Here is our question. At which biaxial strain in the (010) plane does the density of CdSeO3 (Pnma) reach 5.784 g/cm³, within 0.008 g/cm³? We answer it with PBEsol calculations in VASP 6.6.1. Keep in mind that only a few settings are available. They are 0, +0.8, +1.6 and +2.4 %.

We begin at 0 %. The first run gives 5.877 g/cm³. The current value is too high. Here the physics helps, since stretching a crystal usually lowers its density. The next setting is therefore +1.6 %. It gives 5.805 g/cm³. Draw a straight line through the last two runs. It reaches the target at about +2.07 %. The nearest available setting is +2.4 %, which gives 5.766 g/cm³. No setting hits the target this time. The neighbours +1.6 % and +2.4 % give results on either side of 5.784 g/cm³. Neither is within the tolerance. The nearer one is +2.4 %, at 5.766 g/cm³. If we join the two results with a straight line, it reaches the target at about +2.03 %.